This section describes a search for the share of Al replaced by Ga at which the calculated band gap of RbAlO2 (Fd-3m) equals 2.57 eV within 0.04 eV. All runs used PBEsol as implemented in VASP. Runs are available at 0, 25, 50, 75 and 100 % and at no other settings.

A calculation at 25 % gives a value of 3.17 eV. This is too high, and since a single run does not indicate which direction to take, a second run was performed at 50 %. It gives 3.01 eV.

This moves towards the target but does not reach it. Continuing in the same direction to 100 % yields 2.58 eV. With the target of 2.57 eV now matched within the tolerance, the search ends after three runs.